At which strain along [110] under uniaxial stress does the band gap of CsPbBr2F (P4/mmm) reach 2.978 eV, within 0.008 eV? Calculations with PBE0@PBE in GPAW 26.7.0 are used to answer this question. The atomic positions and cell shapes come from a prior relaxation at the LDA level. Within this study, a crystal can be computed at -2.25, -1.5, -0.75 and 0 % only.

The search begins at 0 %, where the result is 3.037 eV. Since the first run already used an extreme setting and its result came out too high, there was no choice about the direction of the next step. That step was -1.5 %, with a result of 2.962 eV. As the target lies between the outcomes at -1.5 % and 0 %, the following calculation is placed at -0.75 %, and it returns 3.000 eV. The search ended without a match. The target of 2.978 eV falls between the results for the adjacent settings -1.5 % and -0.75 %, but both miss it by more than the tolerance allows. The nearest result came from -1.5 %, with 2.962 eV. Interpolating linearly between the two suggests the target would be reached at about -1.18 %.